To locate the pressure giving a lattice parameter a of 3.868 Å (within 0.002 Å) for Co2Pt3Si10 (I4/mmm), a series of PBEsol calculations was run in CP2K. The grid of settings comprised 0, 1.5, 3, 4.5 and 6 GPa only.

The initial setting was 0 GPa, giving 3.881 Å. The run so far had given a value that was too high. The next setting, 1.5 GPa, was taken on the side indicated because pressure usually shortens the lattice parameters. It yielded 3.868 Å. This agreed with the target of 3.868 Å within the tolerance, and no more runs were needed after two runs.